## Searching over the biaxial strain in the (0001) plane to reach a target minimum direct gap for Al4C3 (R-3m)

Our goal was a minimum direct gap of 2.38 eV, within 0.01 eV, for Al4C3 (R-3m). The question was which biaxial strain in the (0001) plane gave this, and we found out by calculation with r2SCAN in VASP. We did not relax the structures in this step. They had already been relaxed with PBE. We could only run calculations at 0, +1.5, +3 and +4.5 %, so we limited the search to these settings.

As a starting point we chose +1.5 %. The result was 2.34 eV. That was too low. To learn which way the value changed, we ran a second calculation at 0 %, which gave 2.38 eV. The value lay within the tolerance, and the search was complete after two runs.